For Zr3C2 (P6_3/mmc), the lattice parameter a depends on the pressure. Runs with LDA in CP2K are used to find where it equals 3.257 Å, within 0.002 Å. Runs are possible at 0, 2, 4 and 8 GPa and at no other setting.

The first run, at 0 GPa, gives 3.271 Å.

At this stage the value is too high. Because pressure usually shortens the lattice parameters, the search moves to 4 GPa. The result is 3.246 Å.

A straight line through the last two runs reaches the target at about 2.2 GPa. The nearest available setting is 2 GPa, and it gives 3.258 Å.

This meets the target of 3.257 Å within the tolerance. The search stops after three runs.